Among 8 crystals of space group I4/m that contain tungsten, a crystal is sought whose lattice parameter a is 6.26 Å, to within 0.02 Å. For this purpose the lattice parameter a is calculated candidate by candidate with r2SCAN using the unnamed plane-wave code. For all candidates the mean atomic mass is known in advance. The values are given in the following table.

```
candidate  mean atomic mass (u)
Co4W                         84
CaWPb2O6                     73
Ru4W                        118
Sr2NiWO6                     51
Ni4W                         84
Pd4W                        122
Ba2CaWO6                     59
Pt4W                        193
```

The selection makes use of the observation, from earlier results for crystals of space group I4/m that contain tungsten, that a higher mean atomic mass is mostly accompanied by a larger lattice parameter a.

1. As the first candidate, Pd4W is taken. Its lattice parameter a comes out as 6.22 Å.
2. The value is too low. The next candidate is therefore Pt4W, whose mean atomic mass is higher, at 193 u, and for which 6.25 Å is obtained.

The result lies within the tolerance of the target, so this is the crystal that was looked for, and the search is concluded after two runs.